Band gap as a selection criterion within crystals that contain zinc

This section describes a search among 11 crystals that contain zinc for a band gap of 0.7 eV, within a tolerance of 0.1 eV. Each candidate was calculated in turn with PBEsol as implemented in Quantum ESPRESSO 7.5. Earlier calculations give the mean nearest-neighbour distance of every candidate. These values are collected in the table below.

```
candidate   structure  mean nearest-neighbour distance (Å)
MgZn2Te3        I-4m2                                 2.66
ZnSeO3           Pnma                                 1.81
K3ZnH5         I4/mcm                                 2.12
ZnCd3S4          P3m1                                 2.45
LaZn3Si2       P6/mmm                                 2.65
TiZnNi2       Heusler                                 2.51
Zn2CdSeS2       I-4m2                                 2.39
Zn4SeS3            Pm                                 2.33
Sc3Zn2InO8       R-3m                                 2.04
La6ZnSnC2      P4/mmm                                 2.77
ZnSiP2            R3m                                 2.24
```

The choice is guided by earlier results for crystals that contain zinc: those with a larger mean nearest-neighbour distance mostly have a smaller band gap. The search begins with LaZn3Si2. Its band gap is 0.0 eV. Since the result is too low, we moved to a smaller mean nearest-neighbour distance and calculated TiZnNi2 (2.51 Å), obtaining 0.0 eV. This is too low, so the next candidate should have a smaller mean nearest-neighbour distance. We chose Zn4SeS3, with a mean nearest-neighbour distance of 2.33 Å, which gives 1.7 eV. A linear estimate from the last two results places the target near a mean nearest-neighbour distance of 2.44 Å. The closest remaining candidate is ZnCd3S4, at 2.45 Å, which gives 1.1 eV. We ended the search at this point. Both the values obtained so far and the rule used to pick candidates indicate that the wanted crystal should have a mean nearest-neighbour distance between 2.45 Å and 2.51 Å. No candidate left untried lies in this window. The nearest value came from ZnCd3S4 (1.1 eV).